Which of 11 crystals that contain tin has a band gap of 1.148 eV, within 0.100 eV? The candidates were calculated one at a time with optB88-vdW in SIESTA to answer this. Each structure entered these calculations after a prior relaxation with PBE.

For every candidate, the table below gives the mean atomic mass, which was known beforehand.

| candidate | structure | mean atomic mass (u) |
|---|---|---|
| In5Sn | R32 | 115.5 |
| SiGe2SnO8 | Pm | 35.0 |
| Ca2GeSn | Amm2 | 67.9 |
| ZnSnO3 | C2/m | 46.4 |
| Ba3Ti2SnO9 | P4/mmm | 51.4 |
| CaSnB2O6 | R-3 | 27.6 |
| Cu3Pd3Sn2 | R-3m | 93.4 |
| In2CdSnO6 | P-6m2 | 55.7 |
| Ni3Sn4 | C2/m | 93.0 |
| SiSn3O8 | P2/m | 42.7 |
| SrSnB2O6 | R-3 | 32.4 |

The choice of candidates was guided by a trend seen earlier for crystals that contain tin: where the mean atomic mass is higher, the band gap is mostly smaller.

The first calculation, for Cu3Pd3Sn2, gives a band gap of 0.000 eV. Since the result lies below the target, the next candidate has a lower mean atomic mass. It is Ca2GeSn, at 67.9 u, and it gives 0.000 eV. As the result falls short of the target, SiSn3O8, with a lower mean atomic mass of 42.7 u, is calculated next and gives 0.904 eV. A linear estimate based on the last two results suggests a mean atomic mass of about 35.9 u. The nearest remaining candidate is SiGe2SnO8, at 35.0 u, with a result of 1.188 eV. This crystal meets the target within the tolerance and ends the search.